Finding the strain along [0001] under uniaxial stress that gives Ti5AlRuC3 (R3m) the wanted density

At which strain along [0001] under uniaxial stress does Ti5AlRuC3 (R3m) have a density of 5.19 g/cm³? We accept a deviation of 0.01 g/cm³. The calculations use MACE-MPA-0 in MACE. Only the settings 0, +1, +2 and +3 % can be used for the runs.

Run 1 is at 0 %. We get 5.28 g/cm³. The current value is too high. Because stretching a crystal usually lowers its density, the next setting is +1 %. This run gives 5.25 g/cm³.

A straight line through the last two points crosses the target near +3.0 %. The closest setting we can run is +3 %. It gives 5.19 g/cm³. This is within the tolerance, so the search ends.